**Search among crystals of space group P3m1 for a given maximum zone-centre phonon frequency without LO shift**

Target: a maximum zone-centre phonon frequency without LO shift of 627.85 cm⁻¹, within 20.00 cm⁻¹. Candidates: 14 crystals of space group P3m1. Method: PET-OMat-S in UPET, one candidate at a time.

Earlier calculations provide the mean nearest-neighbour distance for all candidates, as listed here.

| candidate | mean nearest-neighbour distance (Å) |
|---|---|
| Al4Ga4Sb5As3 | 2.5786 |
| Hg3TeS2 | 2.6320 |
| TiRu2MoN4 | 2.0393 |
| In8P3N5 | 2.2851 |
| FeNiPt2 | 2.5564 |
| Ga3AlN4 | 1.9409 |
| TaWMoP3 | 2.4783 |
| AlGeP | 2.3941 |
| ScGaInN3 | 2.2303 |
| Zr3HfAl2C2 | 2.4745 |
| Sc4InBP6 | 2.4336 |
| Zr3CrMo4N8 | 2.1949 |
| CuAgAuSn | 2.6361 |
| YAl4BN6 | 1.8499 |

In earlier results for crystals of space group P3m1, the mean nearest-neighbour distance and the maximum zone-centre phonon frequency without LO shift mostly move in opposite directions. A larger mean nearest-neighbour distance points to a lower maximum zone-centre phonon frequency without LO shift. This guides the search. The search begins with YAl4BN6, which gives 1125.50 cm⁻¹. The result is above the target. Next is AlGeP, whose mean nearest-neighbour distance is larger, at 2.3941 Å. It gives 424.83 cm⁻¹. By a straight line through the last two points, the target lies at a mean nearest-neighbour distance near 2.2364 Å. We pick ScGaInN3, with 2.2303 Å. It gives 596.75 cm⁻¹. The last two results give a linear estimate: a mean nearest-neighbour distance of about 2.2007 Å. Of the candidates left, Zr3CrMo4N8 is closest, at 2.1949 Å. It gives 567.48 cm⁻¹. The result for Zr3CrMo4N8 does not follow the rule of thumb. So mean nearest-neighbour distance does not explain everything. The search continues. With the value below the target, TiRu2MoN4 is tried next for its smaller mean nearest-neighbour distance of 2.0393 Å. The result is 622.42 cm⁻¹. Result: TiRu2MoN4, with 622.42 cm⁻¹. This meets the target of 627.85 cm⁻¹.